## Finding the thickness of a film with (110) faces at which CdO (zinc blende) reaches a target band gap

Calculations with optB88-vdW in CP2K 2026.2 are used to find the thickness of a film with (110) faces at which the band gap of CdO (zinc blende) equals 0.77 eV to within 0.02 eV. Within this work, runs are possible at 5.5, 7.3, 9.1 and 10.9 Å and at no other settings.

Starting at 9.1 Å, the calculation gives 0.52 eV. The value is too low. Which way to move is not yet known from one run, so 7.3 Å is tried next and gives 0.63 eV.

The direction was right but the step too small, so the run continues further at 5.5 Å, which yields 0.77 eV. The run at 5.5 Å, with 0.77 eV, meets the target of 0.77 eV. In all, three runs were needed.